Which of these 11 crystals of space group P3m1 that contain sulfur has a minimum direct gap of 0.869 eV, within 0.050 eV? We calculate the minimum direct gap one candidate at a time, using PBE+D3(BJ) in VASP 6.6.1. From earlier calculations, the volume per atom of every candidate is known. It is listed below.

| candidate | volume per atom (Å³) |
|---|---|
| ZrHf2Se5S | 23.8 |
| TiSn3Se6S2 | 23.8 |
| Zr2HfSeS5 | 22.1 |
| Be3CS | 10.1 |
| Mo4TeSeS6 | 18.3 |
| ZrHfSnS6 | 21.9 |
| ZnSnS3 | 22.2 |
| Sn5SeS9 | 22.8 |
| GaTlSeS | 26.0 |
| ZrPtSe2S2 | 21.9 |
| ZnCdSeS | 23.8 |

Guide for the choice: among crystals of space group P3m1 that contain sulfur, a larger volume per atom has mostly come with a smaller minimum direct gap in earlier results.

1. Run 1 is Zr2HfSeS5. The minimum direct gap comes out at 0.997 eV.
2. Too high. We choose Sn5SeS9, with a larger volume per atom of 22.8 Å³. It gives 1.206 eV.
3. Sn5SeS9 breaks the rule of thumb. Its result is further from the target, so the volume per atom alone is not enough. The search continues. With the result too high, GaTlSeS came next because of its larger volume per atom (26.0 Å³). It gave 0.249 eV.
4. Too low. Next is a crystal with a smaller volume per atom: ZrHf2Se5S, at 23.8 Å³. It gives 0.892 eV.

The target was 0.869 eV. This crystal meets it, so the search stops.